The question addressed here is which strain along [110] under uniaxial stress brings the volume per atom of Ga2CdO4 (spinel) to 11.425 Å³, to within 0.006 Å³, and it is answered by a series of PET-MAD-S 1.6 calculations with UPET. Only the settings -2, -1, 0, +1 and +2 % are admissible in the runs, which means that the search proceeds over these values alone.

The first run, at 0 %, gives 11.408 Å³.

As the current result is too low and stretching a crystal usually gives it more volume, the search continues on the side this indicates, with +2 %. That run gives 11.468 Å³.

Drawing a straight line through the two most recent results, we estimate that the target is reached near +0.6 %. We therefore run at +1 %, the closest available setting, and obtain 11.439 Å³.

Between the neighbouring settings 0 % and +1 % the result passes the target of 11.425 Å³, but neither lies within the tolerance, so no setting is found. The nearest is +1 %, which gives 11.439 Å³. A linear interpolation between the two results reaches the target at roughly +0.5 %.